Setting the change in volume per atom of RbLiTa2O6 (Fm-3m) through the choice of pressure

At which pressure does the change in volume per atom of RbLiTa2O6 (Fm-3m) reach -4.24 %, within 0.20 %? AM05 calculations in SIESTA answer this. No setting other than 2.5, 5, 7.5 and 10 GPa can be run.

The run at 2.5 GPa comes first and returns -1.19 %. Since the first run, at an extreme setting, came out too high, the search can only move in one direction. 5 GPa is next and yields -2.30 %. From a straight line through the last two points, the target lies at about 9.4 GPa. At 10 GPa, the nearest available setting, the run gives -4.31 %. That meets the target -4.24 % within the tolerance. Search complete after three runs.